The task is to find, among 16 crystals that contain aluminium, a crystal with an elastic constant C11 of 278 GPa, within 9 GPa. We calculate the elastic constant C11 for one candidate after another, with MACE-MPA-0 in MACE.

The following table gives the volume per atom for each candidate, as obtained in earlier calculations.

```json
[
  {"candidate": "Zr2AlRh4Sb", "structure": "R-3m", "volume per atom (Å³)": 16.810},
  {"candidate": "AlGaSe3", "structure": "R3c", "volume per atom (Å³)": 21.592},
  {"candidate": "Al5RuW2", "structure": "P4/mmm", "volume per atom (Å³)": 14.794},
  {"candidate": "Al5PtW2", "structure": "P4/mmm", "volume per atom (Å³)": 15.104},
  {"candidate": "ZrTa8AlC6", "structure": "P-6m2", "volume per atom (Å³)": 13.106},
  {"candidate": "AlIn2TlSb4", "structure": "P-4m2", "volume per atom (Å³)": 34.898},
  {"candidate": "La2AlFeO6", "structure": "R-3", "volume per atom (Å³)": 11.851},
  {"candidate": "AlB3P4", "structure": "P-43m", "volume per atom (Å³)": 13.347},
  {"candidate": "SrZrAl2O6", "structure": "P4/mmm", "volume per atom (Å³)": 10.315},
  {"candidate": "AlNiCu", "structure": "I-4m2", "volume per atom (Å³)": 14.346},
  {"candidate": "Al3Co3Ni2", "structure": "P4mm", "volume per atom (Å³)": 11.952},
  {"candidate": "Al4Sb2AsP", "structure": "R3m", "volume per atom (Å³)": 25.517},
  {"candidate": "Al2Rh", "structure": "P4/mmm", "volume per atom (Å³)": 16.849},
  {"candidate": "AlCu2Ag", "structure": "Heusler", "volume per atom (Å³)": 14.123},
  {"candidate": "Al5As4P", "structure": "R3m", "volume per atom (Å³)": 22.803},
  {"candidate": "Al8Sb4AsP3", "structure": "R3m", "volume per atom (Å³)": 25.110}
]
```

Earlier results for crystals that contain aluminium show that those with a larger volume per atom mostly have a lower elastic constant C11. We use this to guide the choice of candidates. The calculation for AlIn2TlSb4 comes first and gives 70 GPa. Since the value is too low, the next candidate should have a smaller volume per atom. We take AlGaSe3, with 21.592 Å³, which gives 104 GPa. That lies below the target, so we look for a smaller volume per atom. The choice is SrZrAl2O6, whose volume per atom is 10.315 Å³, and the result is 319 GPa. A linear estimate gives a volume per atom of about 12.465 Å³. Among the remaining candidates, Al3Co3Ni2 comes closest at 11.952 Å³. It gives 158 GPa. The last two results give a linear estimate. The target should lie at a volume per atom of about 10.732 Å³. Among those left, La2AlFeO6 is closest at 11.851 Å³. It yields 283 GPa. This crystal is the one we were looking for, so the search ends here.